# Looking through films with (100) faces for a given work function

Goal: a work function of 2.56 eV, within 0.05 eV, among 12 films with (100) faces. The work function comes from PBEsol calculations in GPAW 26.7.0, one candidate at a time.

The following table shows the mean nearest-neighbour distance of the candidates, as obtained in earlier calculations.

```
candidate,crystal structure,film,mean nearest-neighbour distance (Å)
RbMnSb(100),P4/nmm,11.5 Å,2.93
Nb2CN(100),Imm2,8.9 Å,2.13
Si2Ge2SnC(100),I-4m2,7.3 Å,2.24
TiPtSi2(100),Pmn2_1,7.1 Å,2.46
Ta3Ga2(100),–,"10 Å, Ga at the surface",2.60
Cu2Sb(100),P4/nmm,5.9 Å,2.51
CoWSi(100),Pnma,9.0 Å,2.33
YCu2Ge2(100),I4/mmm,6.0 Å,2.51
WMo(100),Cmmm,6.3 Å,2.59
LiIr3(100),Imm2,6.7 Å,2.54
ZrHfSiGe(100),Pmn2_1,7.6 Å,2.58
KGa2In2(100),I4/mmm,11.5 Å,2.85
```

The choice is guided by earlier results for films with (100) faces. In these, crystals with a larger mean nearest-neighbour distance mostly have a smaller work function.

Starting with YCu2Ge2(100), the work function is 4.21 eV. Above target. The next choice is RbMnSb(100), with a larger mean nearest-neighbour distance of 2.93 Å, giving 2.54 eV. The search is complete after two runs, since this crystal is the one that was looked for.